The pressure at which the mean nearest-neighbour distance of Pt2SiGe (Pm) reaches 2.454 Å within 0.001 Å is sought. It is determined by PET-MAD-S 1.6 calculations with UPET. Results can be obtained at 0, 2, 4 and 6 GPa and at no intermediate or additional settings.

A first run is made at 0 GPa, giving 2.458 Å.

It is known that pressure usually brings the atoms closer together. With the current value too high, 4 GPa was therefore chosen next, and 2.449 Å was obtained.

A straight line through the last two runs reaches the target at about 1.8 GPa. The nearest available setting is 2 GPa, which gives 2.454 Å.

Since the target is reached within the tolerance, the search is complete.

The runs are summarised in the following table, in order of execution.

```
pressure (GPa)  mean nearest-neighbour distance (Å)
0                                             2.458
4                                             2.449
2                                             2.454
```